At which biaxial strain in the (0001) plane does the density of ZnSiN2 (R3m) come to 4.88 g/cm³, within 0.01 g/cm³? Calculations with PBEsol in VASP 6.6.1 answer this. The settings that can be run are -2.4, -1.6, -0.8 and 0 %, and nothing in between.

A first calculation at 0 % yields 4.82 g/cm³.

So far the result is too low, and it is known that stretching a crystal usually lowers its density. The search therefore continues with -0.8 % and obtains 4.88 g/cm³. This meets the target: at -0.8 % the value is 4.88 g/cm³, close enough to 4.88 g/cm³, after two runs in total.